Finding the strain along [11-20] under uniaxial stress at which Sc3Se3N (P-62m) reaches a given density

The task is to find the strain along [11-20] under uniaxial stress for which the density of Sc3Se3N (P-62m) equals 4.68 g/cm³, allowing 0.01 g/cm³. Runs are done with PBEsol in Quantum ESPRESSO 7.5. Only -1.5, 0, +1.5 and +3 % can be run, and nothing else is available.

At -1.5 % the result is 4.75 g/cm³. As the value is too high and stretching a crystal usually lowers its density, the search moves to +1.5 %. This gives 4.68 g/cm³. Inside the tolerance, so search finished. Total: two runs.